The search seeks, among 11 crystals of three elements, one with a maximum zone-centre phonon frequency without LO shift of 274.2 cm⁻¹ to within 20.0 cm⁻¹, calculating each candidate in turn with WC in Quantum ESPRESSO. Earlier calculations give the following volumes per atom for the candidates.

| candidate | structure | volume per atom (Å³) |
|---|---|---|
| ScAlO3 | R-3c | 9.46 |
| KGaHg2 | F-43m | 24.74 |
| AlInAs2 | P-4m2 | 25.24 |
| GaInN2 | P3m1 | 13.41 |
| Ca3SiO | Pm-3m | 20.23 |
| Bi2SeO2 | I4/mmm | 18.29 |
| Ca3SnO | Pm-3m | 21.79 |
| Ca3GeO | Pm-3m | 20.36 |
| TaAlRu2 | Heusler | 14.47 |
| CsK2P | Heusler | 32.61 |
| ZrFe2Sn | Heusler | 14.64 |

Candidates are selected according to a trend among crystals of three elements: earlier results show that a larger volume per atom mostly goes with a lower maximum zone-centre phonon frequency without LO shift.

Starting with GaInN2, the result is 644.4 cm⁻¹. The value is too high. AlInAs2 is calculated next, because its volume per atom of 25.24 Å³ is larger. The result is 346.4 cm⁻¹. To lower the result, CsK2P, with a larger volume per atom of 32.61 Å³, is calculated next: 123.0 cm⁻¹. The results so far and the search rule place the sought crystal at a volume per atom between 25.24 Å³ and 32.61 Å³, but none of the remaining candidates falls in this range. The closest result, 346.4 cm⁻¹, was obtained for AlInAs2.